The task was to determine the pressure that brings the volume per atom of ZnH6C2 (P2_1/c) to 8.5 Å³ within 0.1 Å³. I used r2SCAN+D3(BJ) in the unnamed code for this. Please keep in mind that the runs are restricted to 0, 0.5, 1 and 2 GPa.

The starting point was 2 GPa, where the result was 8.0 Å³.
It is known that pressure lowers the volume per atom. As the value was too low, the next run used 0.5 GPa, and the result was 8.8 Å³.
A linear estimate from the last two runs places the target at about 1.06 GPa. I ran the nearest available setting, 1 GPa, and obtained 8.5 Å³.
With this result the target is met within the tolerance, after three runs.